At which biaxial strain in the (100) plane does the density of TaWC2 (P4/mmm) reach 14.53 g/cm³, within 0.04 g/cm³? Calculations with r2SCAN in VASP 6.6.1 answer this. The choice is limited to 0, +1.2, +2.4 and +3.6 %, since runs are possible only there.

Starting at 0 %, the value is 14.98 g/cm³. +2.4 % comes next and gives 14.51 g/cm³. It was chosen because the value so far is too high and stretching a crystal usually lowers its density. That lies close enough to the target of 14.53 g/cm³, and the search stops here. By interpolation, the value 14.53 g/cm³ itself lies at about +2.30 %.